# Uniaxial stress of KF (rock salt) as a function of strain along [001] under uniaxial stress

Calculations with PBEsol in Quantum ESPRESSO 7.5 are used to find a suitable strain along [001] under uniaxial stress for KF (rock salt). The target is a uniaxial stress of 1.274 GPa. The tolerance is 0.100 GPa. Calculations are restricted to the settings -2, -1, +1 and +2 %.

At -1 %, the first run gives -0.675 GPa. The current value is too low. It is known that more stretching needs more tensile stress. The search therefore moves to +1 %, which gives 0.669 GPa. The last two results define a straight line. This line meets the target at about +1.9 %. The next run uses the nearest setting, +2 %, and gives 1.220 GPa. The target of 1.274 GPa is reached within the tolerance. The search stops after three runs.